**Selecting one of the crystals that contain lithium by its minimum direct gap**

This memo covers a search through 11 crystals that contain lithium for a minimum direct gap of 5.10 eV, with a tolerance of 0.09 eV. I run PBEsol calculations in VASP on one candidate at a time. From earlier calculations I already have the mean nearest-neighbour distance of every candidate. They are listed here.

```
candidate,structure,mean nearest-neighbour distance (Å)
LiZr2BiS6,Pmm2,2.442
LiIO4,I4_1/a,1.858
LiAgSb2F12,R-3m,1.947
LiSnNO,Pca2_1,1.975
NaLiCu2Se2,Immm,2.399
Li2CdSiO4,C2/m,1.902
LiBeN,P2_1/c,1.768
LiAlH4,I4_1/a,1.713
LiGa2AgS4,I-42m,2.329
LiClO3,P2_1/m,1.607
LiLaO2,P6_3/mmc,1.945
```

Earlier results for crystals that contain lithium show that those with a larger mean nearest-neighbour distance mostly have a smaller minimum direct gap. This relation guides the choice among the candidates.

First run: NaLiCu2Se2, giving 0.82 eV. The value lies below the target, which points to a smaller mean nearest-neighbour distance. The next candidate is LiClO3, with 1.607 Å, and it yields 5.09 eV. This crystal meets the criterion, so I stopped after two runs.